At which share of W replaced by Nb does the lattice parameter c of W3Mo2 (Fmmm) reach 22.393 Å, within 0.007 Å? Calculations with r2SCAN in the unnamed plane-wave code answer this. Values are available at 0, 4.76, 8.33 and 16.67 %. Other settings have no entries.

At 16.67 %, the first run gives 22.441 Å. The first result, from an end setting, was too high. Settings on one side are all that is left. We try 4.76 % next. The result is 22.374 Å.

The last two runs give a linear estimate of about 8.1 %. The next run is at 8.33 %, the nearest available setting. It gives 22.395 Å. This is within the tolerance. The search ends here.